### Candidates from crystals that contain molybdenum with a required formation energy

Among 14 crystals that contain molybdenum, one with a formation energy of −0.764 eV/atom (tolerance 0.020 eV/atom) is sought. Candidates are calculated one after the other with PBE+D3(BJ) in GPAW. Earlier calculations provide the mean nearest-neighbour distance for every candidate, as summarised below.

```
candidate       structure  mean nearest-neighbour distance (Å)
Ta2WMoO11             R3m                                 1.81
TaMoS4               C2/m                                 2.42
TiMoS4              P-6m2                                 2.41
MoSeS               P-3m1                                 2.44
VMoSeS3              P3m1                                 2.39
MoTeSe                 Cm                                 2.59
WMo3Se2S6            P3m1                                 2.42
TiMoS4              P-3m1                                 2.41
TiMoTe2S2            P3m1                                 2.52
W3MoSe8              Cmcm                                 2.53
Mo4SeS7                Pm                                 2.41
Ta2NbMoS8           P-6m2                                 2.45
HfMoS4                 Pm                                 2.44
Nb2Mo2Te3Se2S3         Pm                                 2.51
```

Among crystals that contain molybdenum, a larger mean nearest-neighbour distance has mostly gone together with a higher formation energy in earlier results. The search uses this as a guide. For TiMoS4 (P-6m2), the first crystal calculated, the result is −1.134 eV/atom. The result lies below the target. We therefore move to a larger mean nearest-neighbour distance and calculate W3MoSe8 (2.53 Å), which yields −0.594 eV/atom. Following a straight line through the last two results, the target should lie near a mean nearest-neighbour distance of 2.49 Å. The closest remaining candidate, Nb2Mo2Te3Se2S3 at 2.51 Å, gives −0.753 eV/atom. Since this is within the tolerance of the target, no further crystals need to be examined.